Which pressure gives In5AgTe8 (C2) a lattice parameter c of 8.5530 Å, within 0.0100 Å? To find out, we calculate the lattice parameter c with PBEsol in VASP at several settings. We can carry out runs at 0, 1, 2 and 3 GPa and at no other settings.

Our first calculation is made at 0 GPa. It gives 8.8024 Å. So far the value is too high. Physics gives a clear hint here: pressure usually shortens the lattice parameters. Following that hint, we move to 2 GPa and obtain 8.6172 Å. Drawing a straight line through the last two results, we expect the target at roughly 2.7 GPa. We run at 3 GPa, the closest available setting, and obtain 8.5531 Å. This meets the tolerance, and no further runs are needed.